**The electron affinity of films that contain selenium and the search for a target value**

Which of 10 films that contain selenium has an electron affinity of 3.89 eV, within 0.04 eV? The electron affinity is calculated with PBEsol in Quantum ESPRESSO, one candidate at a time.

Earlier calculations supply the band gap for all candidates, which are listed here.

```
candidate          crystal structure                     film  band gap (eV)
MgZn3Se2S2(11-20)               P3m1                    9.8 Å            2.2
Be4CdSe5(100)                  I-4m2                    3.7 Å            2.1
Pb3Se2S(100)                    Immm                    4.3 Å            1.6
Zn4Se3S(10-10)                     –   14 Å, S at the surface            1.7
MgGeSe3(11-20)                   R3c                   13.2 Å            0.6
Pb4TeSe2S(100)                I4/mmm                    9.2 Å            0.3
Zn4TeSe3(10-10)                    –  14 Å, Te at the surface            1.0
Cd2HgTe2Se(11-20)               P3m1                    4.5 Å            1.7
SnPb4Se3S2(11-20)               R-3m                    4.2 Å            1.4
Sn4PbSe5(110)                 I4/mmm                   12.0 Å            0.4
```

The choice rests on earlier results for films that contain selenium, in which a larger band gap mostly comes with a smaller electron affinity.

The first candidate is MgZn3Se2S2(11-20), and its electron affinity comes out as 3.61 eV. Too low, so the search moves to a smaller band gap. Be4CdSe5(100), at 2.1 eV, gives 3.04 eV. Be4CdSe5(100) goes the wrong way, which shows that band gap is not all that matters. The search continues from here. Since the value is too low, SnPb4Se3S2(11-20) follows, with its smaller band gap of 1.4 eV. The result is 3.26 eV. Since the value is too low, MgGeSe3(11-20) follows, with its smaller band gap of 0.6 eV. The result is 5.38 eV. A linear estimate puts the target near a band gap of 1.2 eV, so Zn4TeSe3(10-10), the nearest remaining at 1.0 eV, comes next. The result is 3.87 eV. This crystal meets the target within the tolerance, which ends the search.